**Finding a chosen band gap among crystals that contain gallium**

This entry searches 12 crystals that contain gallium for one with a band gap of 1.04 eV, within 0.20 eV. Each candidate is calculated in turn with r2SCAN in the unnamed plane-wave code.

For each candidate, the mean nearest-neighbour distance is known from earlier calculations:

```
candidate	mean nearest-neighbour distance (Å)
BaSr5GaBiO2 (P4/mmm)	2.78
AlGaIn2S4 (I-42m)	2.46
Sc2GaInO6 (R3)	2.02
AlGa2Cu3S6 (C2/m)	2.20
Al2Ga3InSb6 (Cm)	2.67
NbGaO4 (C2/m)	1.88
Ga6AsN5 (P31m)	1.99
GaIn3As2P2 (R3m)	2.51
Sr2GaSbO6 (I4/m)	2.10
Al3Ga2BN6 (P3m1)	1.82
Sc3GaN4 (I4/mmm)	2.20
AlGa2InO6 (R3)	1.93
```

In earlier results for crystals that contain gallium, the ones with a larger mean nearest-neighbour distance mostly had a smaller band gap. This serves as a guide for the search.

The first crystal calculated is NbGaO4. Its band gap is 4.05 eV.

To bring the value down, a crystal with a larger mean nearest-neighbour distance is needed. GaIn3As2P2, with a mean nearest-neighbour distance of 2.51 Å, gives 0.46 eV.

A linear estimate from the last two results points to a mean nearest-neighbour distance of about 2.41 Å. AlGaIn2S4, at 2.46 Å, is the nearest of those left, and its result is 0.17 eV.

Against the rule of thumb, AlGaIn2S4 ends up further from the target. Clearly the mean nearest-neighbour distance is not the only thing that matters here, so the search continues. Since the result is below the target, a crystal with a smaller mean nearest-neighbour distance comes next. Sc3GaN4, at 2.20 Å, gives 0.96 eV.

The result falls within the tolerance, so this crystal is the answer and no more candidates need checking.